At which biaxial strain in the (111) plane does the density of Ge (diamond) reach 4.973 g/cm³ within 0.010 g/cm³? Determined by calculations with PBE in GPAW. The available settings are limited to -1.6, -0.8, 0, +0.8 and +1.6 %.

Run 1 at 0 %: 5.030 g/cm³. Current value: too high. Because stretching a crystal usually lowers its density, the search moves to +0.8 % and obtains 4.969 g/cm³. The search is complete after two runs, as this result lies within tolerance.